This entry looks for a minimum direct gap of 3.670 eV, to within 0.100 eV, among 13 crystals that contain germanium, calculating one candidate at a time with LDA in GPAW. The geometries used here come from an earlier relaxation with PBE.

Already available for every candidate is the mean atomic mass, listed here.

<table>
<tr><th>candidate</th><th>mean atomic mass (u)</th></tr>
<tr><td>GeO2 (Cc)</td><td>34.9</td></tr>
<tr><td>Zr3GeO8 (P2/m)</td><td>39.5</td></tr>
<tr><td>HfNb2GeO8 (Cm)</td><td>47.1</td></tr>
<tr><td>Li8TiGeO8 (Amm2)</td><td>16.9</td></tr>
<tr><td>Ge2SnS3 (Cm)</td><td>60.0</td></tr>
<tr><td>GeS2 (I-42d)</td><td>45.6</td></tr>
<tr><td>CaHgGeSe3 (P-6)</td><td>91.7</td></tr>
<tr><td>GeO2 (P6_222)</td><td>34.9</td></tr>
<tr><td>Si2GeN4 (P2_1/m)</td><td>26.4</td></tr>
<tr><td>ZrHf2GeO8 (Amm2)</td><td>54.1</td></tr>
<tr><td>Si4GeC5 (P3m1)</td><td>24.5</td></tr>
<tr><td>SiGe2PbO8 (P3)</td><td>42.4</td></tr>
<tr><td>Si5Ge6Sn (Pm)</td><td>57.9</td></tr>
</table>

Within crystals that contain germanium, earlier results mostly pair a higher mean atomic mass with a smaller minimum direct gap. The selection follows this.

For Li8TiGeO8, the first candidate, the calculated minimum direct gap is 4.348 eV. The result lies above the target, so the search moves to a higher mean atomic mass. Si2GeN4, at 26.4 u, gives 3.615 eV. That matches the target within tolerance, and the search ends with this crystal.